The question here is which of 16 crystals that contain selenium has a density of 5.3 g/cm³, within 0.1 g/cm³. The density is calculated for one candidate at a time with PBEsol in VASP.

The table below gives the mean atomic mass of each candidate, which is available before the search begins.

```
candidate    structure  mean atomic mass (u)
Hf2Se3S             C2                 104.3
NaGaSe2          I-42d                  62.7
Cd5Te2Se3         R-3m                 105.4
KAg3Se2           C2/m                  86.8
Mg2Cd3Se5        I-4m2                  78.1
Mg3Pb3Se2S4         Cm                  81.7
CuSe2             Pnnm                  73.8
Mg3Ag2P2Se      P4/mmm                  53.7
Y2SeO2          I4/mmm                  57.8
GeSnSeS         Pmc2_1                  75.6
CuSbSe2           P3m1                  85.8
Al3AsSe3           R3m                  56.1
Zn6TeSe4S         P3m1                  72.3
MgCdSe2         Pmn2_1                  73.7
LiZnPSe4           I-4                  59.9
Mg2Pb3SeS4        Imm2                  87.7
```

Earlier results for crystals that contain selenium indicate that a higher mean atomic mass mostly goes with a higher density, and the workflow uses this to choose among the candidates. The first candidate is Mg2Pb3SeS4, whose density comes out as 6.3 g/cm³. This is too high, so the next candidate should have a lower mean atomic mass. The choice is Zn6TeSe4S, whose mean atomic mass is 72.3 u, and it gives 5.3 g/cm³. With this value the crystal meets the requirement, and no further candidates need to be calculated.